Target: a bulk modulus of 217 GPa, within 10 GPa, among 11 crystals of space group P6_3/mmc. Each candidate is calculated in turn with r2SCAN in the unnamed code.

Values of volume per atom from earlier calculations are given for each candidate in the table below.

| candidate | volume per atom (Å³) |
|---|---|
| Cu | 11.45 |
| Yb | 35.36 |
| Ir | 14.23 |
| MgO | 10.99 |
| Rh | 13.76 |
| Hg | 27.51 |
| AlN | 9.70 |
| Ag | 17.31 |
| Si | 20.16 |
| Pd | 14.95 |
| SrO | 20.31 |

Previous results for crystals of space group P6_3/mmc indicate that a larger volume per atom mostly comes with a lower bulk modulus. Candidates were chosen with this in mind. The search starts with SrO, for which a bulk modulus of 75 GPa is obtained. Below target, so the next candidate has a smaller volume per atom: MgO at 10.99 Å³, giving 137 GPa. Too low. Next comes AlN, whose volume per atom is smaller (9.70 Å³). Result: 222 GPa. This crystal is the one sought, and the search ends.